# Volume per atom among crystals of space group Imm2

Which of 8 crystals of space group Imm2 has a volume per atom of 18.610 Å³, within 0.400 Å³? The volume per atom is calculated with WC in SIESTA, one candidate at a time. The mean atomic mass of each candidate, known beforehand, is listed here.

| candidate | mean atomic mass (u) |
|---|---|
| NaNO2 | 17.25 |
| LaYAl2O6 | 37.78 |
| Al3In2As4P | 64.12 |
| In3As2N | 84.72 |
| AlGaIn6Sb6P2 | 98.63 |
| Al3Ga2As4P | 55.11 |
| Ga3As2P | 65.00 |
| Al3As2N | 40.80 |

Among crystals of space group Imm2, a higher mean atomic mass has mostly gone with a larger volume per atom in earlier results, and the search uses this as a guide.

We start with NaNO2: 13.549 Å³. That is too low, so a crystal with a higher mean atomic mass comes next: Al3As2N, with a mean atomic mass of 40.80 u. It gives 18.036 Å³. Below target, so the search moves to Al3Ga2As4P, with a higher mean atomic mass (55.11 u), and obtains 22.753 Å³. With three runs completed, the results and the guiding rule narrow the mean atomic mass of the wanted crystal to the range from 40.80 u to 55.11 u. The candidate list contains no untried crystal in this range, so the search ends here. The nearest result was 18.036 Å³, for Al3As2N.